Question: which of the 16 crystals of space group P-42m has a band gap of 2.9 eV, within 0.1 eV? I calculate the band gap with PBE in SIESTA, one candidate at a time.

For each candidate the volume per atom is already known from earlier calculations, as follows.

```
candidate    volume per atom (Å³)
Li6WSiTe8                    36.0
ScAl2GaN4                    12.0
MgZn2CuO4                    12.3
YAl2GaN4                     12.8
BaNaGaIn2P4                  28.9
Zr2HfTiO8                    11.1
CaMgZn2O4                    13.6
Si5SnC2                      16.3
MgZn2GeO4                    13.5
MgZn2SnO4                    14.2
Zn3Cd3P4                     21.7
MgZn2CdO4                    13.5
GeSnPb6                      40.8
Al2GaInN4                    12.3
Li3PSe2S2                    21.9
Al2GaBAs4                    21.3
```

I go by a trend from earlier results for crystals of space group P-42m: the ones with a larger volume per atom mostly have a smaller band gap.

The first crystal I calculate is Li6WSiTe8, with a band gap of 0.0 eV.

Since the value is too low, I pick ScAl2GaN4, whose volume per atom is smaller at 12.0 Å³. Result: 2.9 eV.

This is the crystal sought. Search finished after two runs.